Matching a chosen Young's modulus among crystals that contain oxygen: a worked exercise

The task is to find, among 12 crystals that contain oxygen, a crystal with a Young's modulus of 222.2 GPa, within 9.0 GPa. The Young's modulus is computed for one candidate after another, using PBE in SIESTA.

Earlier calculations give the formation energy of each candidate. The table below lists these values.

| candidate | formation energy (eV/atom) |
|---|---|
| ZnCdO2 (R-3m) | -1.35 |
| CdCuO2 (P-4m2) | -0.86 |
| ZnCdO2 (P4/mmm) | -1.18 |
| YAlO3 (cubic perovskite) | -3.26 |
| Mg3Cu2O5 (I4/mmm) | -1.86 |
| Sr2HfSnO6 (C2/m) | -2.86 |
| KNbO3 (cubic perovskite) | -2.58 |
| Cu2GeO4 (I-42m) | -0.81 |
| PdO (P4_2/mmc) | -0.50 |
| CuO (zinc blende) | -0.47 |
| CsAu3O2 (P-3m1) | -0.40 |
| HfGeO4 (Cmmm) | -2.45 |

Earlier results give us a guide for crystals that contain oxygen. In them, the formation energy and the Young's modulus mostly move in opposite directions. So a higher formation energy points to a lower Young's modulus.

The search begins with Cu2GeO4, which gives 90.4 GPa. The result falls short of the target. The next candidate should have a lower formation energy. We take Mg3Cu2O5, whose formation energy is -1.86 eV/atom, and obtain 224.0 GPa. The value matches the target within the tolerance. This crystal is the one sought, found after two runs.